It was to be found which of 9 crystals that contain niobium reaches a density of states near the Fermi level of 0.387 states/eV per atom, within 0.040 states/eV per atom. For this, the candidates were calculated one at a time with PBEsol, using GPAW.

From earlier calculations, the following values of mean nearest-neighbour distance are available for the candidates:

```
candidate,structure,mean nearest-neighbour distance (Å)
NbIr3,Cu3Au type,2.742
KNbSe3,cubic perovskite,2.735
NbC,rock salt,2.221
Hf3Nb3SnSb,R3,2.762
MgNb3,Fm-3m,2.852
BaNbAl2O6,R32,1.977
TiTa2NbC4,C2/m,2.191
MgNb3,Cu3Au type,2.930
Ti3NbGe4,Pmmm,2.607
```

The candidates were chosen with the help of earlier results for crystals that contain niobium, in which a larger mean nearest-neighbour distance mostly goes together with a higher density of states near the Fermi level. The search was started with KNbSe3, which gave 0.490 states/eV per atom. Too high a result was obtained, and the next candidate, NbC, was picked for its smaller mean nearest-neighbour distance of 2.221 Å. Its result is 0.360 states/eV per atom. This lies within the tolerance, and the search was stopped after two runs, with this crystal as the result.